Which of the crystals that contain silicon has the wanted minimum direct gap

The target is a minimum direct gap of 2.55 eV, within 0.10 eV, among 11 crystals that contain silicon. Each candidate's minimum direct gap is calculated in turn with AM05 in SIESTA. Before these calculations, the structures were relaxed with PBE, a different method. Below is the mean atomic mass of each candidate, which is already known.

| candidate | mean atomic mass (u) |
|---|---|
| ZrSi5N8 (Pm) | 24.55 |
| SiO2 (I-4) | 20.03 |
| Si5GeN8 (Pm) | 23.22 |
| Si13Ge3 (Cm) | 36.44 |
| SiC (P6_3mc) | 20.05 |
| Si2Ge (Cm) | 42.93 |
| Si2Ge (C2/c) | 42.93 |
| Si9Ge (R3m) | 32.54 |
| Hf2TiSiO8 (Cmm2) | 46.74 |
| ZrSiC2 (P3m1) | 35.83 |
| Si5PbN8 (Pm) | 32.83 |

Earlier results for crystals that contain silicon point to a rule that holds for most of them: a higher mean atomic mass goes with a smaller minimum direct gap. The candidates were picked on that basis.

First candidate: SiC, giving 3.25 eV. The value is too high, so a higher mean atomic mass is needed. Si5GeN8, at 23.22 u, gives 4.02 eV. Against the rule of thumb, Si5GeN8 moved the value away from the target. The mean atomic mass evidently does not decide alone. I continued from there. Since the value is too high, the next choice is Si9Ge, whose mean atomic mass is higher at 32.54 u. The result is 1.29 eV. Below the target. ZrSi5N8 has a lower mean atomic mass, 24.55 u, and gives 2.57 eV. This is the crystal I was looking for, so the search ends here.